**Search among crystals that contain silver for a given elastic constant C12**

This search covers 9 crystals that contain silver. The target elastic constant C12 is 123.64 GPa, within 2.00 GPa. Candidates are calculated one after the other with PET-OMat-S in UPET 0.3.1.

The candidates and their formation energy, as known from earlier calculations, are as follows.

| candidate | structure | formation energy (eV/atom) |
|---|---|---|
| TaAl2Ag | I4/mmm | 0.121 |
| NiCu2Ag | I4/mmm | 0.119 |
| LiAgPd2 | Heusler | -0.222 |
| AgInTe2 | R3m | -0.254 |
| Sc5NiAg4 | P4/mmm | -0.322 |
| NiAg | R-3m | 0.268 |
| CoCu4Ag2Rh | P4/nmm | 0.213 |
| Ni3Ag4Mo | R3m | 0.307 |
| K3Ag3Bi2 | P-6m2 | 0.000 |

Among crystals that contain silver, a higher formation energy mostly goes with a higher elastic constant C12, according to earlier results. We use this to choose the next candidate.

First candidate: LiAgPd2. Its elastic constant C12 comes out at 95.28 GPa. The last result is too low, so the search moves to a higher formation energy. NiCu2Ag (0.119 eV/atom) gives 122.57 GPa. It meets the target of 123.64 GPa within the tolerance. The search stops after two runs.